### Tuning the density of Ti2CS (P6_3/mmc) through the pressure

For Ti2CS (P6_3/mmc), the pressure is varied until the density reaches 4.857 g/cm³ within 0.010 g/cm³. Each run is a PBEsol calculation in the unnamed code. No values are stored for settings other than 0, 2.5, 5 and 10 GPa.

The first run, at 5 GPa, gives 4.918 g/cm³.

It is known that pressure raises the density. With the current value too high, the next setting is 2.5 GPa, and it gives 4.860 g/cm³. That result is close enough to 4.857 g/cm³, and the search stops after two runs.